Tuning the electron affinity of BN (P6_3/mmc) through the number of layers

Which number of layers brings the electron affinity of BN (P6_3/mmc) to 1.21 eV, give or take 0.01 eV? The answer comes from HSEsol calculations in VASP. All structures were first relaxed with r2SCAN+rVV10, and these relaxed structures were used here. No values are stored for settings other than 1, 2, 3 and 5 layers.

A first calculation at 3 layers yields 1.12 eV.
At this point the value is too low. To find out which way to go, a run at 1 layer is added, and it gives 0.94 eV.
The last step went the wrong way, so the next run is on the other side, at 5 layers. It gives 1.21 eV.
Since this lies within the tolerance of the target, no further runs are needed.